Control of change in volume per atom in VSnS4 (Cmmm) by pressure

Using GPAW at the PBEsol level, we search for the pressure at which VSnS4 (Cmmm) attains a change in volume per atom of -2.165 %, to within 0.080 %. Runs are available exclusively at 0.5, 1, 1.5 and 2 GPa, and no intermediate settings were examined.

At 0.5 GPa, the first run returns -0.562 %. With the extreme setting yielding an excessive value in the first run, the remaining candidates all lie on a single side. The subsequent calculation at 1.5 GPa returns -1.641 %.

The last two runs, joined by a straight line, indicate a setting of about 1.99 GPa. The nearest available choice is 2 GPa, returning -2.160 %. As this matches -2.165 % within the tolerance, the procedure is complete after three runs.